Finding the biaxial strain in the (001) plane that gives WMoS4 (Pm) the wanted band gap

We want to find the biaxial strain in the (001) plane at which WMoS4 (Pm) has a band gap of 0.925 eV, within 0.005 eV. The runs are done with r2SCAN in Quantum ESPRESSO 7.5. The crystal structures had been relaxed with PBE+D3(BJ) before these calculations. Keep in mind that calculations are available only at -1, -0.5, 0, +0.5 and +1 %, so the answer has to be one of these settings.

The calculation at 0 % comes out at 0.939 eV. Since the result lies above the target and a single run shows no trend, we add a run at +0.5 %. It gives 0.927 eV. This meets the target of 0.925 eV within the tolerance, so no further runs are needed.